### Tuning the minimum optical phonon frequency of Al4SbAsP2 (Pmm2) by pressure

Using VASP 6.6.1 with PBEsol, we searched for the pressure that brought the minimum optical phonon frequency of Al4SbAsP2 (Pmm2) to 60 cm⁻¹, within a tolerance of 1 cm⁻¹. Only the settings 0, 2, 4 and 8 GPa were available for the calculations.

The search began at 0 GPa, which gave 67 cm⁻¹.
An extreme setting was used first, and its result was too high. This left settings on one side only. Of these, 2 GPa was calculated next, with a result of 64 cm⁻¹.
A linear estimate based on the last two runs gave about 4.7 GPa, and the next calculation was made at the nearest setting, 4 GPa. It gave 60 cm⁻¹.
With this value within the tolerance, the search ended.